Suppose we want a crystal with a maximum lasting d-shell moment of 0.4 μB, give or take 0.1 μB, among 10 crystals of space group R-3m. We calculate the maximum lasting d-shell moment of the candidates one by one with PBEsol+DMFT, using w2dynamics. Keep in mind that a different method, PBEsol, was used to relax the crystal structures before these calculations were done. The DMFT results are for the paramagnetic state at 600 K.

We begin with what earlier calculations tell us: the maximum instantaneous d-shell moment of every candidate, shown in the table below.

```
candidate   max. instantaneous moment of a d shell (μB)
CoNi4Cu3O8                                          1.8
Ni                                                  1.0
Ga2Fe4Co                                            2.4
CoPd                                                2.0
Fe5Cu3                                              2.5
Co5Cu3                                              1.7
In2Fe4Co                                            2.5
MnFe                                                2.1
Al2Fe4Co                                            2.3
Fe6SiSn                                             2.6
```

To choose among the candidates, we relied on a trend seen in earlier results for crystals of space group R-3m: a larger maximum instantaneous d-shell moment mostly goes with a larger maximum lasting d-shell moment. The calculation for CoNi4Cu3O8, the first candidate, gives 1.6 μB. The result is above the target. Following the rule of thumb, we turn to a smaller maximum instantaneous d-shell moment and try Ni (1.0 μB), which gives 0.3 μB. With this result the crystal meets the requirement, and the search stops.